At which pressure does the minimum direct gap of Ba3Ti2SnO9 (Cmmm) reach 2.805 eV, within 0.008 eV? r2SCAN calculations in VASP 6.6.1 are used to find out. No settings other than 0, 2.5, 5 and 10 GPa can be run.

The search begins at 0 GPa, with a result of 2.763 eV. At the end of the range, the first run fell short of the target. That leaves the settings on one side only. With 2.5 GPa, the result is 2.807 eV. With the result this close to 2.805 eV, within the tolerance, no further runs are needed. The search took two runs. Between the runs, interpolation gives about 2.39 GPa for exactly 2.805 eV.